The task is to find which of 12 crystals that contain rubidium has a maximum zone-centre phonon frequency without LO shift of 142.57 cm⁻¹, give or take 30.00 cm⁻¹. Each candidate is calculated in turn with MACE-MPA-0+D3(BJ), using MACE.

For each of the candidates, the mean nearest-neighbour distance is known from previous calculations:

```
candidate     structure  mean nearest-neighbour distance (Å)
RbZr2BiO6        P4/mmm                                 2.24
CsRbPb2Cl6       P4/mmm                                 3.06
RbK5I6             C2/m                                 3.49
RbLiNb2O6            R3                                 2.01
RbTiCuN2          P-4m2                                 2.19
RbScHf2O6          Amm2                                 2.10
RbScH4            I-4m2                                 2.09
RbK5Br6            C2/m                                 3.27
Rb2Ag2SiGeO6         C2                                 1.96
Cs2RbI3          I4/mmm                                 3.71
RbLiTa2O6         Fm-3m                                 2.16
Rb2TaNbO6            Pm                                 2.11
```

Previous results for crystals that contain rubidium point to a pattern. Those with a larger mean nearest-neighbour distance tend to have a lower maximum zone-centre phonon frequency without LO shift, and this pattern steers the search.

First in line is RbZr2BiO6, with a result of 787.03 cm⁻¹.

The last result lies above the target, which calls for a larger mean nearest-neighbour distance. The candidate RbK5Br6, at 3.27 Å, yields 140.57 cm⁻¹.

This is close enough to the target of 142.57 cm⁻¹, so this crystal is the one the search was looking for, found after two runs.